Problem: for WMoN2 (P-3m1), which biaxial strain in the (0001) plane brings the volume per atom to 10.452 Å³ within 0.020 Å³? Each trial is a PBE calculation in VASP. Runs are possible only at 0, +1, +2 and +3 %.

The first run, at 0 %, gives 10.167 Å³. So far the result is too low, and stretching a crystal usually gives it more volume. This points to +1 %, which gives 10.305 Å³.

Drawing a straight line through the last two points puts the target near +2.1 %. We run the nearest setting, +2 %, and get 10.451 Å³. This matches 10.452 Å³ within the tolerance, which ends the search.

For reference, all runs of this exercise are tabulated below in the order performed.

| strain (%) | volume per atom (Å³) |
|---|---|
| 0 | 10.167 |
| 1 | 10.305 |
| 2 | 10.451 |